This section looks for the share of N replaced by P at which the lattice parameter c of WN (WC type) is 3.187 Å, within 0.020 Å. All runs use PET-MAD-S 1.6 in UPET. The accessible settings are limited to 0, 33.3, 66.7 and 100 %, and no intermediate values can be run.

A first run at 33.3 % yields 2.981 Å.

This is too low, and one run does not show which way to go, so a second run is made at 100 %. It gives 3.187 Å. This meets the target of 3.187 Å within the tolerance, and no further runs are needed after two runs.